Which of 13 crystals of space group R-3m has a band gap of 8.29 eV, within 0.20 eV? The candidates were calculated one at a time with HSEsol in the unnamed plane-wave code to answer this. Before these calculations, all structures were relaxed with PBEsol. The following table gives the known mean atomic mass of each candidate.

| candidate | mean atomic mass (u) |
|---|---|
| K4ZnP2 | 40.53 |
| Mg3Zn2O5 | 28.37 |
| InCuO2 | 52.59 |
| LiCoO2 | 24.47 |
| MnSe | 66.95 |
| Sc3GaN4 | 32.58 |
| K4CdP2 | 47.25 |
| LiAlO2 | 16.48 |
| K4PbP2 | 60.79 |
| Sc3InN4 | 38.21 |
| Zr4HfO10 | 46.89 |
| ZnPbTe2 | 131.94 |
| AlCuSe2 | 62.12 |

The choice of candidates was guided by a trend seen earlier for crystals of space group R-3m: where the mean atomic mass is higher, the band gap is mostly smaller.

For Sc3InN4, the first candidate, the calculated band gap is 1.66 eV. As the result falls short of the target, LiCoO2, with a lower mean atomic mass of 24.47 u, is calculated next and gives 4.11 eV. To raise the value, the search moves to a lower mean atomic mass and takes LiAlO2 (16.48 u), which gives 8.27 eV. This is the crystal that was sought, and the search ends here.